Finding the biaxial strain in the (0001) plane that gives SiGePbC (P3m1) the volume per atom I want

To find the biaxial strain in the (0001) plane at which SiGePbC (P3m1) has a volume per atom of 18.99 Å³ (within 0.05 Å³), I ran a series of PBEsol calculations with GPAW 26.7.0. We can run the calculation at -3.6, -2.4, -1.2 and 0 % and at no other setting.

At 0 %, the first result is 19.76 Å³.

At this point the result is too high. We know that stretching a crystal usually gives it more volume, so the search moves to -1.2 %, and that run gives 19.39 Å³.

A straight line through the last two runs reaches the target at about -2.5 %. The nearest available setting is -2.4 %, which gives 19.01 Å³.

That falls within the tolerance, so no further runs are needed.

Putting the runs together in the order they were made gives the following table.

\begin{tabular}{lr}
\hline
strain (\%) & volume per atom (Å³) \\
\hline
0 & 19.76 \\
-1.2 & 19.39 \\
-2.4 & 19.01 \\
\hline
\end{tabular}